Locating the strain along [0001] under uniaxial stress at which ZrSn3S8 (R-3m) attains a given volume per atom

To establish the strain along [0001] under uniaxial stress that gives ZrSn3S8 (R-3m) a volume per atom of 24.74 Å³ (tolerance 0.02 Å³), a series of PBE calculations was performed with the unnamed plane-wave code. Runs are available at -0.8, 0, +0.8 and +1.6 % and at no other settings.

The first run was performed at 0 % and gave 24.50 Å³.
The current result was too low, and given that stretching a crystal usually gives it more volume, the appropriate next setting was +1.6 %. This run returned 24.75 Å³.
The result is within the tolerance, and no further runs were needed. In total the search took two runs.
An interpolation between the runs indicates that 24.74 Å³ itself would be obtained at roughly +1.536 %.